The task is to find a band gap of 2.09 eV, within 0.10 eV, among 10 crystals that contain nitrogen. Candidates are calculated one at a time using mBJ in VASP 6.6.1. Before these calculations, all structures were relaxed with a different method, PBE.

The following table gives the known mean atomic mass for all candidates.

| candidate | structure | mean atomic mass (u) |
|---|---|---|
| Si3N4 | Fd-3m | 20 |
| ScInN2 | P3m1 | 47 |
| SiGeN2O | Cc | 29 |
| La3Si2N3O4 | Immm | 48 |
| LuBe2N2Cl | P-6m2 | 43 |
| YInBN3 | I4mm | 43 |
| YAlGa2N4 | Pm | 39 |
| YAlGaN3 | Cm | 38 |
| YAl4GaN6 | Cm | 29 |
| YAlN2 | P3m1 | 36 |

The choice is guided by earlier results for crystals that contain nitrogen: where the mean atomic mass is higher, the band gap is mostly smaller. The calculation for YAlN2, the first candidate, yields a band gap of 2.91 eV. Since the value is above the target, we turn to LuBe2N2Cl, with a higher mean atomic mass of 43 u. It returns 2.07 eV. That meets the target of 2.09 eV within the tolerance. The search ends here, after two runs.